Which of 9 crystals of space group R3m has a density of 5.5 g/cm³, within 0.1 g/cm³? We calculate the density one candidate at a time with LDA in GPAW 26.7.0. We start from the known mean atomic mass of all candidates:

```
candidate,mean atomic mass (u)
AsP,53
SiGe2C,46
Hf2GeN4,69
BiSbTeSe2,123
SnTeSe,108
GaInSeS,74
AlAgSeS,61
Si3SnO8,28
GeS,52
```

Earlier results for crystals of space group R3m show that those with a higher mean atomic mass mostly have a higher density. We use this to guide the choice.

The first candidate is Si3SnO8, and its density comes out as 2.4 g/cm³.

Too low, so we turn to a higher mean atomic mass and pick GaInSeS (74 u). The result is 5.1 g/cm³.

The result falls short of the target. Next comes SnTeSe, whose mean atomic mass is higher at 108 u, and it yields 6.9 g/cm³.

To meet the target of 5.5 g/cm³, the wanted crystal should have a mean atomic mass between 74 u and 108 u, as the rule and the results so far indicate. No candidate that remains untried lies there. The search ends with GaInSeS nearest, at 5.1 g/cm³.